## Finding the strain along [11-20] under uniaxial stress that gives TiSn3S8 (R-3m) a target volume per atom

At which strain along [11-20] under uniaxial stress does the volume per atom of TiSn3S8 (R-3m) reach 22.501 Å³, within 0.020 Å³? Calculations with PBEsol in GPAW 26.7.0 answer this. Runs are possible at 0, +1, +2 and +3 % and at no other setting.

The first run, at 0 %, gives 22.163 Å³. The value so far is too low. Since stretching a crystal usually gives it more volume, the next setting to try is +2 %, which gives 22.389 Å³.

The linear estimate from the last two runs is about +3.0 %. The closest setting we can use is +3 %, and there the result is 22.495 Å³. Since this value lies within the tolerance, no further run is needed.